**Searching crystals of space group P-4m2 for a target transverse speed of sound**

Which of 9 crystals of space group P-4m2 has a transverse speed of sound of 2.95 km/s, within 0.05 km/s? To find out, I calculated the transverse speed of sound with SevenNet-l3i5 in SevenNet for one candidate after another.

Earlier calculations give the volume per atom for all candidates. I list them below.

| candidate | volume per atom (Å³) |
|---|---|
| In2SbAs | 33.0 |
| SiGe3 | 22.8 |
| Ga2SbAs | 26.6 |
| Y2O3 | 16.1 |
| ZnCuO2 | 12.1 |
| Al2SbP | 25.4 |
| Al2SbAs | 27.2 |
| MgHgS2 | 25.0 |
| Hf4Si2GeSnO16 | 11.8 |

For crystals of space group P-4m2, the earlier data suggest a pattern: the volume per atom and the transverse speed of sound mostly move in opposite directions. So when I needed a lower transverse speed of sound, I looked at candidates with a larger volume per atom. The search began with Al2SbAs, which gave a transverse speed of sound of 2.44 km/s. The value lies below the target, so I went on to SiGe3, whose volume per atom is smaller (22.8 Å³). It gave 2.73 km/s. That is too low, so I moved to a crystal with a smaller volume per atom: Y2O3, at 16.1 Å³. It gave 2.94 km/s. This crystal is the one I was looking for, so the search ends here.